Problem: which of 9 crystals of space group I-4m2 has a minimum direct gap of 2.82 eV, within 0.10 eV? I calculate the minimum direct gap with r2SCAN+rVV10 in VASP, one candidate at a time. I did not relax the structures again, as this had been done beforehand with PBE.

The mean atomic mass of each candidate is already known and listed below.

| candidate | mean atomic mass (u) |
|---|---|
| GaIn2As2P | 80.03 |
| Zn4CdSe5 | 76.88 |
| YTi2TaO8 | 41.13 |
| ZrGeO4 | 37.98 |
| HfTiO4 | 48.39 |
| GaIn4P5 | 68.39 |
| YTaGe2O8 | 45.26 |
| YTaSi2O8 | 37.83 |
| SiGe | 50.36 |

Earlier results for crystals of space group I-4m2 show that those with a higher mean atomic mass mostly have a smaller minimum direct gap. I use this to choose the next candidate.

The first candidate is GaIn4P5. Its minimum direct gap is 0.94 eV.

The result is below the target. Next I try HfTiO4, whose mean atomic mass is lower (48.39 u), and obtain 2.83 eV.

This is the crystal I was looking for, found after two runs.